The question here is at which share of Ga replaced by In the lattice parameter a of Ga3AlAs4 (P-43m) reaches 5.956 Å, within 0.020 Å, and calculations with r2SCAN in VASP are used to answer it. The search is confined to the settings 0, 33.3, 66.7 and 100 %, since these are the only ones at which a run can be made.

Starting at 100 %, one obtains 5.995 Å. The search began at an end of the available settings, where the result proved too high. With every remaining option on the opposite side, the natural next step was 33.3 %, and it produced 5.780 Å. The results at 33.3 % and 100 % enclose the target, and the run at 66.7 %, between these settings, gives 5.888 Å. The search therefore stops here. The target value 5.956 Å lies between the results for the adjacent settings 66.7 % and 100 %, but both miss it by more than the tolerance allows. The better of the two is 100 %, with 5.995 Å, while a straight line through both results meets the target at approximately 88 %.